**Tuning the minimum direct gap of Cs2PtCl6 (Fm-3m) by pressure**

Using PBEsol in Quantum ESPRESSO 7.5, we look for the pressure at which the minimum direct gap of Cs2PtCl6 (Fm-3m) comes to 1.532 eV, with a tolerance of 0.020 eV. Our runs are limited to the settings 0, 1, 2, 3 and 4 GPa.

The search starts at 0 GPa, where the result is 1.938 eV. I start at one end of the range, and the result is too high. This leaves settings on one side only. With 1 GPa, the value becomes 1.807 eV. Drawing a straight line through the last two results, we place the target at about 3.1 GPa. At 3 GPa, the nearest setting we can use, the result is 1.616 eV. The last two runs suggest, by a straight line, that the target lies at about 3.9 GPa. We therefore run at 4 GPa, the closest available choice, and get 1.542 eV. The result falls within the tolerance, so no further run is needed.